At which biaxial strain in the (0001) plane does the volume per atom of Si2Ge (P-3m1) come to 21.4 Å³, within 0.1 Å³? This is determined with r2SCAN in GPAW 26.7.0. Calculations are available only at -2, -1, 0, +1 and +2 %.

The first run, at 0 %, gives 21.0 Å³.

The current value is too low, and stretching a crystal usually gives it more volume. Accordingly, +2 % is tried next and yields 21.7 Å³.

From a straight line through the last two results, the target lies at about +1.1 %. We run at +1 %, the nearest setting available, and obtain 21.4 Å³.

This meets the target within tolerance, which ends the search.